The objective was a maximum zone-centre phonon frequency without LO shift of 366.5 cm⁻¹, within 20.0 cm⁻¹, from one of 13 crystals that contain aluminium. Candidates were calculated one after another in MACE with MACE-MPA-0.

The table below records the mean nearest-neighbour distance of each candidate, as obtained in earlier calculations.

```
candidate	structure	mean nearest-neighbour distance (Å)
TiAlBi2O6	R3	2.033
Sc2AlGa3N6	P31m	1.957
AlCo2AgTe4	I-42m	2.580
TiAl2Ni	I4/mmm	2.615
Al2AsP	F-43m	2.408
Al2GaSb3	P3m1	2.685
CaLaAlO4	I4mm	2.061
NbAl6W	Cmmm	2.645
Ti4AlInP2	P-6m2	2.513
SrNbAl2O6	P-3m1	1.922
AlGa6As3P4	R3m	2.406
Zr4AlC3	P6_3/mmc	2.389
Zn3Al2SnO8	Cm	1.947
```

The candidates were ordered using a trend found in earlier results for crystals that contain aluminium: those with a larger mean nearest-neighbour distance mostly had a lower maximum zone-centre phonon frequency without LO shift. The search started with CaLaAlO4, which gave 678.5 cm⁻¹. Since the value exceeded the target, Ti4AlInP2 was chosen for its larger mean nearest-neighbour distance of 2.513 Å. The result was 384.3 cm⁻¹. This crystal satisfied the criterion, and the search was closed.